At which biaxial strain in the (001) plane does Zn5TeSe3S (Imm2) have a density of 5.051 g/cm³, within 0.007 g/cm³? To be answered by PBE calculations in the unnamed code. Runs are available only at -1.6, -0.8, 0, +0.8 and +1.6 %.

Initial setting 0 %, result 5.013 g/cm³. The result is too low, and stretching a crystal usually lowers its density. That points to −1.6 %, which was run next and gives 5.086 g/cm³. Estimate by straight line: −0.83 %. Next run at −0.8 %: 5.049 g/cm³. This is within the tolerance around the target of 5.051 g/cm³, so the search ends here after three runs.